Here we search for the thickness of a film with (100) faces that gives NiPdGe2 (Pmn2_1) a surface energy of 1.607 J/m², to within 0.008 J/m². The calculations are done with PBEsol, using SIESTA. Before we look for an answer, keep in mind that calculations can only be run at a fixed set of settings, namely 3.5, 5.3, 7 and 8.8 Å.

As a starting point we choose 5.3 Å, and the calculation gives 1.534 J/m². This is too low. From one run alone we cannot tell which way to move, so a second run is made at 8.8 Å. It gives 1.627 J/m². The results at 5.3 Å and 8.8 Å lie on either side of the target. A setting between them, 7 Å, is the natural next choice. It gives 1.607 J/m². This is within the tolerance, so we stop. In total the search needed three runs.